## Finding the pressure that gives Zr3HfO8 (I-42m) the wanted lattice parameter a

At which pressure does the lattice parameter a of Zr3HfO8 (I-42m) reach 5.02 Å, within 0.01 Å? I answer this question with PBEsol calculations in the unnamed code. For this question, I am limited to 0, 3, 6 and 12 GPa.

At 0 GPa the calculation gives 5.06 Å.

My result is too high at this point. Since pressure usually shortens the lattice parameters, the next setting should be 6 GPa. It gives 5.02 Å.

That meets the tolerance, and the search is complete.